We want to know the strain along [0001] under uniaxial stress at which NbN (NiAs type) has a mean nearest-neighbour distance of 2.2285 Å, to within 0.0010 Å. The runs below were done with PBE in CP2K. Results can be looked up for the settings 0, +1, +2 and +3 %, but not for any intermediate setting.

A first calculation at 0 % yields 2.2226 Å. We know that stretching a crystal usually moves its atoms apart. With the value too low, the next run uses +1 % and gives 2.2288 Å. With this result the target of 2.2285 Å is met, and the search ends.